Determination of the share of Al replaced by In that sets the mean nearest-neighbour distance of GaAlN2 (P3m1)

This section determines the share of Al replaced by In for which GaAlN2 (P3m1) has a mean nearest-neighbour distance of 1.9586 Å, with a tolerance of 0.0050 Å. The calculations were done with VASP at the PBE+D3(BJ) level. Runs are limited to 0, 33.3, 66.7 and 100 %.

At 100 %, the calculated value is 2.0036 Å. Starting from an end setting gave a result that is too high. The search therefore proceeds in the one direction left open, to 66.7 %, where the result is 1.9557 Å.

The result is within the tolerance, so no further runs are needed. Total: two runs. An interpolation between the runs places the exact value of 1.9586 Å near 68.7 %.